SiO2 (P6_222): band gap against biaxial strain in the (0001) plane

Which biaxial strain in the (0001) plane brings the band gap of SiO2 (P6_222) to 5.43 eV? We accept results within 0.01 eV. Each run is done with Quantum ESPRESSO 7.5 at the PBEsol level. Runs can be done at 0, +1, +2 and +3 % and nowhere else. Any answer has to come from one of these settings.

The search begins at 0 %, with a result of 5.56 eV. The opening run used one end of the settings. Its value is above what we want. Only the settings on one side can help now. With +1 %, the result is 5.53 eV. The direction was right, but the step was too small. The next run is at +2 %, and it gives 5.48 eV. A straight line through the last two runs reaches the target at about +3.0 %. The nearest available setting is +3 %, which gives 5.42 eV. That is close enough to 5.43 eV. We stop after four runs.